Using PBEsol in GPAW 26.7.0, we search for the thickness of a film with (001) faces at which the surface energy of Fe (bcc) lies within 0.005 J/m² of 2.979 J/m². We are restricted to the settings 4.2, 7, 9.8 and 12.5 Å, and no other runs can be performed.

The first run, at 9.8 Å, gives 3.054 J/m². This is too high, and a single run does not tell us which way to go, so we make a second run at 7 Å. It gives 3.014 J/m².

The value moved the right way, though not far enough. A run further on, at 4.2 Å, gives 2.978 J/m². This falls within the tolerance, and with it the search ends after three runs in all.